At which biaxial strain in the (0001) plane does the band gap of LaBr3 (P6_3/m) reach 3.14 eV, within 0.01 eV? Calculations with PBEsol in FLEUR are used to find out. The available settings are limited to -2.4, -1.2, 0, +1.2 and +2.4 %.

Run one is at 0 % and comes out at 3.16 eV.

The value is too high so far. One run is not enough to tell which direction helps, so we try -2.4 % next, which gives 3.22 eV.

The last two runs, joined by a straight line, suggest about +0.8 %. At +1.2 %, the nearest setting on offer, the result is 3.13 eV.

That is within tolerance of the target, so the search stops here after three runs.

For reference, the runs described so far are collected below in the order in which they were made.

| strain (%) | band gap (eV) |
|---|---|
| 0 | 3.16 |
| -2.4 | 3.22 |
| 1.2 | 3.13 |